At which biaxial strain in the (0001) plane does the density of Zr2Ti2MoC5 (R3m) reach 6.43 g/cm³, within 0.02 g/cm³? Calculations with MACE-MPA-0 in MACE answer this. We can run at -1.5, 0, +1.5 and +3 % and at no other setting.

The run at 0 % comes first and gives 6.30 g/cm³.

With the value too low and given that stretching a crystal usually lowers its density, the search continues at -1.5 %: 6.43 g/cm³.

This lies close enough to the target of 6.43 g/cm³, and the search is complete after two runs.